At which biaxial strain in the (001) plane does the minimum direct gap of GaAs (zinc blende) reach 0.48 eV, within 0.01 eV? PBEsol calculations in Quantum ESPRESSO 7.5 answer this. No setting other than -4.5, -3, -1.5 and 0 % can be run.

Starting point: 0 %, giving 0.41 eV.

An extreme setting was tried first. Its result falls short of the target, which leaves settings on one side only. Next: -1.5 %, with 0.48 eV.

The result is close enough to 0.48 eV, and the search ends here.